The aim was to find, among 10 films with (10-10) faces that contain nickel, one whose work function is 5.127 eV to within 0.060 eV, calculating candidates one after another with PBEsol in the unnamed plane-wave code. Earlier calculations provide the mean nearest-neighbour distance for the candidates, as summarised in the table.

| candidate | crystal structure | film | mean nearest-neighbour distance (Å) |
|---|---|---|---|
| ThInNi(10-10) | P-62m | 12.5 Å | 2.7487 |
| Y3Ga3Ni2Pt4(10-10) | – | 11 Å, Ni at the surface | 2.5842 |
| Al4NiIr2Ru(10-10) | R-3m | 3.6 Å | 2.4330 |
| HfGaNi(10-10) | P-62m | 5.9 Å | 2.5137 |
| Cr3Fe4Ni2(10-10) | – | 10 Å, Ni at the surface | 2.3580 |
| TiGaNi(10-10) | P-62m | 11.6 Å | 2.4486 |
| FeNi(10-10) | R-3m | 5.0 Å | 2.4139 |
| Co3Ni2Ir(10-10) | P-3m1 | 6.6 Å | 2.4010 |
| Ni(10-10) | hcp | 4.2 Å | 2.3850 |
| ZnGa2Ni(10-10) | P-3m1 | 10.0 Å | 2.3575 |

In earlier results for films with (10-10) faces that contain nickel, the work function was mostly smaller where the mean nearest-neighbour distance was larger. The search uses this as a guide. Starting with ThInNi(10-10), we obtain 3.178 eV. The value is below the target, and the next candidate therefore has a smaller mean nearest-neighbour distance. For Ni(10-10), with 2.3850 Å, the result is 5.124 eV. This is within the tolerance, so the crystal sought has been found after two runs.